**Crystals that contain potassium: search for a prescribed formation energy**

Among 13 crystals that contain potassium, which one has a formation energy of -1.306 eV/atom, to within 0.060 eV/atom? Candidates are calculated one after the other with PBE+U in VASP. The table below lists the previously calculated volume per atom for each of the candidates.

```
candidate    structure  volume per atom (Å³)
Cs2K4Mn2O5    P4_2/mnm                  23.2
K2SrCo2F8         R-3m                  17.5
K4MgNi3F12       Im-3m                  13.4
KFeBO3      P2_12_12_1                  14.5
Rb2K2Co3O5         P-1                  17.3
KMnSnF7           Cmcm                  15.2
K3NiF5          P4/mbm                  17.8
RbK2MnO3          C2/m                  19.6
K14MnNiO9           P3                  21.2
K8CrO6          P6_3cm                  21.3
K2NaVO3       P4_2/mnm                  17.5
KNa2VO3           Pnma                  15.8
RbK2MnF7        P4/mbm                  16.9
```

Previous calculations on crystals that contain potassium show a tendency for the formation energy to be higher when the volume per atom is larger. This tendency informs the choice of the next candidate.

The first calculation is carried out for K2NaVO3 and yields a formation energy of -1.803 eV/atom. As the result is too low, a candidate with a larger volume per atom is taken next. For RbK2MnO3 (19.6 Å³), the calculation gives -1.670 eV/atom. This is too low, so a crystal with a larger volume per atom is chosen next: K14MnNiO9, with a volume per atom of 21.2 Å³. It gives -1.319 eV/atom. This crystal meets the criterion, and no further candidates need to be examined.